Target: an in-plane stress of 15.282 GPa (tolerance 2.000 GPa) for WSi2 (I4/mmm), to be reached by adjusting the biaxial strain in the (110) plane. Method LDA+SOC, code unnamed. Runs are possible at -3, -1.5, +1.5 and +3 % only.

The first run, at -1.5 %, gives -10.038 GPa.

The result so far is too low, and more stretching needs more tensile stress. This points to +1.5 %. Result: 8.410 GPa.

A linear estimate from the last two runs puts the target near +2.6 %. The next run is at +3 %, the closest setting available, and gives 15.373 GPa.

This matches the target within tolerance. Three runs in total.